The lattice parameter c of Sr2SnPbO6 (P4/mmm) should come to 8.358 Å, within 0.006 Å. The question is which pressure achieves this, and PBE calculations in the unnamed plane-wave code settle it. Runs were possible at a fixed set of values, namely 0, 2, 4 and 6 GPa.

The first run, at 0 GPa, gives 8.404 Å.

The result is too high. Basic physics says that pressure usually shortens the lattice parameters. This makes 2 GPa the sensible next setting. It returns 8.359 Å.

The value falls within the tolerance. With two runs, the search is complete.